# Finding the biaxial strain in the (0001) plane that gives Ge7C (P3m1) the in-plane stress we want

Which biaxial strain in the (0001) plane gives Ge7C (P3m1) an in-plane stress of 1.17 GPa, to within 0.30 GPa? We find out by calculating with PET-MAD-S 1.6 in UPET 0.3.1. The settings we can actually compute are -1.6, -0.8, +0.8 and +1.6 %, and that is the full list.

We start at −0.8 % and get −1.44 GPa. Right now we are too low. Here the physics helps: more stretching needs more tensile stress. That points us to +1.6 %, which gives 2.63 GPa.

Fitting a straight line to the last two results, we land at roughly +0.74 %. The closest setting is +0.8 %, and there we get 1.36 GPa. We now hit 1.17 GPa within the tolerance, which finishes the search after three runs.